Here we search for a density of 11.65 g/cm³, within 0.20 g/cm³, among 11 crystals that contain phosphorus. Candidates are calculated one at a time with r2SCAN in VASP. The following table gives the known mean atomic mass for each candidate.

```
candidate     structure  mean atomic mass (u)
TaNbP2              P-6                  84.0
Nb2PC          P6_3/mmc                  57.2
Hf5P2CN2             Cm                  99.4
BaMg2P2           P-3m1                  49.6
Ga3In3As5P         Pmm2                  79.9
ZnAgPO4             I-4                  38.3
Ga5InAs5P            P1                  72.4
AlGaAsP              Cm                  50.7
Ca2Ni6P5         I4/mmm                  45.2
Al5GaSbAs3P2         Cm                  51.1
Cs2AgPCl6         Fm-3m                  61.7
```

Earlier results for crystals that contain phosphorus show that those with a higher mean atomic mass mostly have a higher density. We use this to guide the choice. We start with Ga5InAs5P. Its density is 5.19 g/cm³. The result is below the target. We therefore pick a crystal with a higher mean atomic mass, Hf5P2CN2 (99.4 u), and get 11.55 g/cm³. That meets the target of 11.65 g/cm³ within the tolerance, so this is the crystal we wanted.